Goal: among 9 crystals that contain aluminium, find one with a shear modulus of 41.21 GPa, within 3.00 GPa. Shear modulus is calculated one candidate at a time with PBEsol in the unnamed code.

Earlier calculations supply formation energy for all candidates, listed below.

| candidate | formation energy (eV/atom) |
|---|---|
| AlGaInN3 (P3m1) | −0.5889 |
| ZrAlWC (P-6m2) | −0.3988 |
| BeAl2SiAs4 (I-42m) | −0.2957 |
| V2AlN (P6_3/mmc) | −0.9043 |
| Zr2AlSi2 (Immm) | −0.8218 |
| Al2GaB3Sb6 (P3m1) | 0.3135 |
| AlGaIn2P4 (Cm) | −0.3348 |
| Al4GaAs5 (R3m) | −0.4127 |
| AlGa3InSb5 (R3m) | −0.0926 |

Guide for the selection: in earlier results for crystals that contain aluminium, formation energies and shear moduli mostly move in opposite directions.

1. Run 1, AlGa3InSb5: 26.70 GPa.
2. This lies below the target. A crystal with a lower formation energy is tried next: AlGaIn2P4, at −0.3348 eV/atom. The result is 39.49 GPa.

That matches the target of 41.21 GPa, so this crystal is the answer. Search closed after two runs.